Which of 13 crystals that contain oxygen has an elastic constant C11 of 272 GPa, within 7 GPa? To answer this, I calculated the elastic constant C11 of one candidate after another with MACE-MPA-0 in MACE.

From earlier calculations, I have the following values of formation energy for the candidates.

```json
[
  {"candidate": "Zr2Hf2NbO10 (R-3m)", "formation energy (eV/atom)": -3.345},
  {"candidate": "MgHfAl2O6 (P4/mmm)", "formation energy (eV/atom)": -2.788},
  {"candidate": "Pt2SeO (P4/mmm)", "formation energy (eV/atom)": 0.367},
  {"candidate": "Sr2TiIrO6 (P4/mmm)", "formation energy (eV/atom)": -2.515},
  {"candidate": "Ga2CO (R-3m)", "formation energy (eV/atom)": -0.177},
  {"candidate": "GaCuC2O6 (R-3)", "formation energy (eV/atom)": -1.389},
  {"candidate": "Sc2SnPbO6 (R3)", "formation energy (eV/atom)": -2.565},
  {"candidate": "La5YO9 (P3m1)", "formation energy (eV/atom)": -3.594},
  {"candidate": "Sr2TaAlO6 (P4/mmm)", "formation energy (eV/atom)": -3.174},
  {"candidate": "Mg3Cu2O5 (R-3m)", "formation energy (eV/atom)": -1.851},
  {"candidate": "LiNdSO (P4/nmm)", "formation energy (eV/atom)": -2.466},
  {"candidate": "Mg2Ga3InO8 (R-3m)", "formation energy (eV/atom)": -2.199},
  {"candidate": "Mg2TiSnO6 (R3)", "formation energy (eV/atom)": -2.646}
]
```

In earlier results for crystals that contain oxygen, the ones whose formation energy is higher mostly have an elastic constant C11 that is lower. This trend, which I apply only within crystals that contain oxygen, guided the choice.

1. The first candidate is MgHfAl2O6, whose elastic constant C11 comes out as 348 GPa.
2. Since the result exceeds the target, the next candidate has a higher formation energy. I took GaCuC2O6 (−1.389 eV/atom) and obtained 189 GPa.
3. A straight line through the last two results puts the target at a formation energy of about −2.119 eV/atom. Of the remaining candidates, Mg2Ga3InO8 comes nearest (−2.199 eV/atom), and it gives 259 GPa.
4. A linear estimate from the last two points gives a formation energy of about −2.349 eV/atom, so I chose LiNdSO, whose formation energy of −2.466 eV/atom is the nearest among the remaining candidates. This gives 166 GPa.
5. Contrary to expectation, LiNdSO ends up further from the target, a reminder that the formation energy is not all that counts. I continued from this point. Since the result falls short of the target, the next candidate has a lower formation energy. I took Mg2TiSnO6 (−2.646 eV/atom) and obtained 287 GPa.
6. The value is above the target. Moving to a higher formation energy, I calculated Sr2TiIrO6, whose formation energy is −2.515 eV/atom, and found 269 GPa.

With this result, the crystal meets the target value 272 GPa, and no further candidates were needed.